Which biaxial strain in the (0001) plane gives SrRu2O6 (P-31m) the volume per atom we want

At what biaxial strain in the (0001) plane does SrRu2O6 (P-31m) reach a volume per atom of 13.270 Å³, to within 0.020 Å³? I run PBEsol calculations in VASP to answer that. Keep in mind that the setup allows -4.5, -3, -1.5 and 0 % and nothing else.

My first run is at -1.5 %. It gives 13.369 Å³. So far the value comes out too high. I choose -4.5 % next because stretching a crystal usually gives it more volume, and it gives 13.155 Å³. A straight line through the last two runs reaches the target at about -2.9 %. The nearest setting available is -3 %, and it gives 13.258 Å³. That result is close enough to 13.270 Å³, and the search ends after three runs.